For Hg2TeSe (P3m1), we search for the strain along [11-20] under uniaxial stress that gives a volume per atom of 31.129 Å³ within 0.010 Å³. The calculations use Stillinger-Weber in LAMMPS. The available settings are 0, +1, +2 and +3 %, and no others.

The search begins at +1 %, where the result is 30.940 Å³. So far the result is too low, and stretching a crystal usually gives it more volume. The search therefore continues with +2 % and obtains 31.031 Å³. A straight line through the two latest results crosses the target near +3.1 %. We therefore calculate at +3 %, the nearest setting, and get 31.124 Å³. The result meets the target within the tolerance, and the search stops after three runs.